**Finding the strain along [100] under uniaxial stress that gives Ba2LaNbO6 (C2/m) a chosen minimum direct gap**

The minimum direct gap of Ba2LaNbO6 (C2/m) should come to 10.111 eV, within 0.005 eV. The question is which strain along [100] under uniaxial stress achieves this. Runs with LC-ωPBE in the unnamed plane-wave code are used to find out. Only -2, -1, 0, +1 and +2 % can be used. Other settings are not available for runs.

The search starts at 0 %. The result is 10.167 eV. The value is too high. With only one run, the right direction is unclear. The second run, at +2 %, gives 10.113 eV. This lies within the tolerance. The search took two runs.